The question is simple: for which pressure does the density of Ta3Nb2Ru3 (R-3m) come to 12.653 g/cm³, within a margin of 0.030 g/cm³? Calculations with PET-OMat-S in UPET 0.3.1 supply the answer. Any answer has to come from a short list, since runs are available at 0, 3, 6 and 12 GPa and nowhere in between.

Starting at 6 GPa, we obtain 13.013 g/cm³. At this point the value is too high. It is well established that pressure raises the density, so 0 GPa is the sensible next step. It gives 12.665 g/cm³. The result is within the tolerance, so the search finishes after two runs.